The question is which of 9 crystals that contain manganese has a maximum atomic spin moment of 3.6 μB, within 0.1 μB. The maximum atomic spin moment is calculated with r2SCAN in the unnamed plane-wave code, one candidate at a time. The following values of the volume per atom were calculated earlier. There is one per candidate.

```
candidate,structure,volume per atom (Å³)
Sr4MnCuO6,C2/m,14.64
MnInPd2,Heusler,16.20
MnRhP4,P2/m,13.79
MnFe2Co2Ni7,P2/m,10.98
MnRh2Ge,Heusler,13.75
MnPt,CsCl type,15.06
MnO2,rutile,9.16
Mn5Al4Ga,P4/mmm,13.87
MnCd3Te4,Pmm2,34.27
```

Among crystals that contain manganese, a larger volume per atom usually goes with a larger maximum atomic spin moment. The search uses this to pick the next candidate. The search starts with MnO2. The result is 2.4 μB. The last result is too low. A larger volume per atom should help, so MnInPd2 (16.20 Å³) is calculated. It gives 4.3 μB. From a straight line through the last two results, the volume per atom should be about 13.61 Å³. MnRh2Ge, with 13.75 Å³, is the nearest one left. It gives 3.9 μB. The last two results, joined by a straight line, suggest a volume per atom of about 11.91 Å³. MnFe2Co2Ni7 is nearest among those left, at 10.98 Å³. It gives 3.4 μB. The search ends here without a match. Based on the results so far and the rule that guided the search, the wanted crystal should have a volume per atom between 10.98 Å³ and 13.75 Å³. None of the untried candidates falls in that range. The closest result was that of MnFe2Co2Ni7, at 3.4 μB.